In this section, 11 crystals of space group Pmmm were searched for one with a mean nearest-neighbour distance of 2.9793 Å to within 0.0500 Å. The runs were made one after another with r2SCAN+rVV10 in the unnamed code.

For every candidate, the mean atomic mass had been known beforehand. The values are given below.

\begin{tabular}{lr}
\hline
candidate & mean atomic mass (u) \\
\hline
Ti3TaMn4 & 68.04 \\
Ni7Cu4PdSn4 & 77.89 \\
Co2NiRuSi8 & 41.86 \\
SrHfTiPbO6 & 61.72 \\
Cd4Se3S & 89.83 \\
TiGe3O8 & 32.81 \\
ZrHfSn2O8 & 52.93 \\
Pb6Te3SeS2 & 147.42 \\
ZrHfSi2O8 & 37.82 \\
Hf3NbN4 & 85.55 \\
MnFe3Ni2Pt2 & 91.25 \\
\hline
\end{tabular}

For crystals of space group Pmmm, earlier work had found that the mean nearest-neighbour distance tended to be larger when the mean atomic mass was higher. This served as a guide in choosing candidates.

A first calculation, for ZrHfSi2O8, gave a mean nearest-neighbour distance of 1.8877 Å. As the value was below the target, Pb6Te3SeS2 was calculated next, having a higher mean atomic mass, 147.42 u. It gave 3.0699 Å. As the value was above the target, MnFe3Ni2Pt2 was calculated next, having a lower mean atomic mass, 91.25 u. It gave 2.5596 Å. At this stage the search was ended, having found no crystal that met the requirement. The guiding rule, applied to the results so far, called for a mean atomic mass between 91.25 u and 147.42 u. The untried candidates were examined and none lay within those bounds. Pb6Te3SeS2 had given the nearest result, with 3.0699 Å.